This search examines 16 crystals that contain bismuth for a formation energy of -0.28 eV/atom, with a tolerance of 0.04 eV/atom. Each candidate is calculated individually with LDA, using CP2K.

Earlier calculations provide the volume per atom for every candidate, as given in the following table.

| candidate | volume per atom (Å³) |
|---|---|
| NaBiO2 (P6_3/mmc) | 18.521 |
| Al2BBiO6 (C2) | 11.625 |
| Bi2TeSe2 (C2/m) | 29.339 |
| InGe2BiTe5 (P3m1) | 28.660 |
| Al2GaBiAs2 (P3m1) | 24.962 |
| InBiSb2Te6 (R3m) | 31.305 |
| Bi2Sb4Te3Se6 (C2/m) | 27.911 |
| Bi2Sb2TeSe2S3 (Cm) | 25.819 |
| Al4Bi2SbAs (P-42m) | 27.875 |
| Cd2Ag3BiO6 (C2/m) | 15.294 |
| Bi2Sb2Te2Se3S (Pm) | 27.756 |
| AlGa3Bi3P (Pmm2) | 27.546 |
| BiSbTeS2 (P2/m) | 26.235 |
| GeBi4Te7 (P-3m1) | 31.793 |
| GaGe2BiTe5 (R3m) | 27.931 |
| Bi3SbTe3Se3 (Pm) | 29.654 |

Since earlier results for crystals that contain bismuth show a higher formation energy mostly where the volume per atom is larger, the candidates are chosen with this in view.

1. The search begins with InGe2BiTe5, which gives -0.16 eV/atom.
2. The value is above the target. A smaller volume per atom is therefore sought, and AlGa3Bi3P (27.546 Å³) is calculated next, giving -0.05 eV/atom.
3. The value obtained for AlGa3Bi3P runs counter to the rule of thumb and lies further from the target. Other influences besides the volume per atom are thus at work, and the search goes on. As the result exceeds the target, the next candidate should have a smaller volume per atom. Bi2Sb2TeSe2S3, at 25.819 Å³, is chosen and yields -0.25 eV/atom.

It is thus the crystal that was sought, and the search ends here.